### Setting the Fermi velocity of Ni (fcc) by varying the pressure

The aim is the pressure at which Ni (fcc) has a Fermi velocity of 2.96 ×10⁵ m/s, to within 0.01 ×10⁵ m/s. Calculations use PBEsol in Quantum ESPRESSO. The available settings are 0, 3, 6 and 12 GPa. No other setting can be run.

At 0 GPa, the first calculation gives 2.92 ×10⁵ m/s. The opening run, at the extreme setting, gave a value below the target. That leaves settings on a single side, and 6 GPa came next, with a result of 2.99 ×10⁵ m/s.

A straight line through the last two runs reaches the target at about 3.4 GPa. The nearest available setting, 3 GPa, gives 2.96 ×10⁵ m/s. That result is within the tolerance, and the search stops after three runs.

The following table gathers these runs in the order in which they were made.

\begin{tabular}{lr}
\hline
pressure (GPa) & mean Fermi velocity (×10⁵ m/s) \\
\hline
0 & 2.92 \\
6 & 2.99 \\
3 & 2.96 \\
\hline
\end{tabular}